Calculations with PBE+D3(BJ) in GPAW are used to determine the biaxial strain in the (0001) plane at which GaInSe2 (R3m) has a volume per atom of 26.3 Å³, within 0.1 Å³. Because the runs were restricted to -1, 0, +1 and +2 %, intermediate settings are not considered here.

At 0 %, the initial calculation yields 26.6 Å³. It is known that stretching a crystal usually gives it more volume. With the current value too high, the search therefore continues at −1 %, where the result is 26.3 Å³. In total two runs were needed, as this result falls within the tolerance.